**A search through crystals with the half-Heusler structure for a specific formation energy**

We have 11 crystals with the half-Heusler structure and want the one whose formation energy is -0.93 eV/atom, give or take 0.07 eV/atom. Each candidate is calculated separately with MACE-MPA-0 in MACE. Here are the volumes per atom of the candidates, taken from calculations done before:

```
candidate,volume per atom (Å³)
TiVSi,17.5
AlInC,15.9
PbICl,35.7
MgAlAu,20.2
ZnAgN,13.8
LiZnN,9.8
AuSiAs,20.2
TbNiSb,21.6
LiTbSn,24.1
VNiSi,13.7
TiTaSi,18.3
```

Among crystals with the half-Heusler structure, a larger volume per atom has mostly gone together with a lower formation energy in earlier results, and we can use that to pick candidates.

For AlInC, the first one tried, the formation energy is 1.10 eV/atom. Too high. A larger volume per atom should help, so PbICl is next, with a volume per atom of 35.7 Å³, and it gives -0.95 eV/atom. So this crystal is the one, found after two runs.